The pressure at which ZnAu2SiS4 (I-42m) reaches a given volume per atom

Task: find the pressure at which ZnAu2SiS4 (I-42m) has a volume per atom of 19.161 Å³, within 0.060 Å³. The runs use PBEsol in the unnamed code. Runs are possible only at 0, 2, 4 and 6 GPa.

The calculation at 0 GPa comes first. It gives 19.984 Å³. So far the value is too high. Since pressure lowers the volume per atom, we move to 4 GPa. The result is 19.130 Å³. This is within the tolerance of the target value. We stop here after two runs. Between the runs, the value would be exactly 19.161 Å³ at about 3.85 GPa.